Which of 11 films with (110) faces that contain iodine has an electron affinity of 3.912 eV, within 0.100 eV? Candidates are calculated one at a time with HSE06@PBE in GPAW. Structure relaxation was done separately, with PBEsol.

The band gap of every candidate is known from earlier calculations and is listed below.

| candidate | crystal structure | film | band gap (eV) |
|---|---|---|---|
| Rb2Na3I5(110) | – | 11 Å, Rb at the surface | 4.010 |
| CsTlICl(110) | P4mm | 10.2 Å | 3.414 |
| TlI(110) | – | 15 Å, Tl at the surface | 2.034 |
| Na3Ag2I5(110) | – | 11 Å, Ag at the surface | 2.818 |
| CsI(110) | rock salt | 5.4 Å | 4.706 |
| K2Tl3I5(110) | – | 15 Å, K at the surface | 2.399 |
| In2Tl3I5(110) | – | 15 Å, In at the surface | 1.428 |
| Rb2IBr(110) | P4/mmm | 10.6 Å | 5.018 |
| Rb2Tl3I5(110) | – | 15 Å, Rb at the surface | 2.400 |
| Cs2RbI3(110) | I4/mmm | 7.5 Å | 4.856 |
| Na3Li3I2Cl4(110) | P2/m | 3.5 Å | 4.632 |

Earlier results for films with (110) faces that contain iodine indicate that those with a larger band gap mostly have a smaller electron affinity, and the search uses this.

1. First, Na3Li3I2Cl4(110) is calculated. Its electron affinity is 2.252 eV.
2. Too low. A candidate with a smaller band gap is next, Rb2Tl3I5(110) (2.400 eV), which gives 2.744 eV.
3. The result lies below the target, so the search moves to a smaller band gap. TlI(110), at 2.034 eV, gives 3.707 eV.
4. Next, with a smaller band gap: In2Tl3I5(110) (1.428 eV), giving 3.908 eV.

This crystal is the one sought, and the search ends.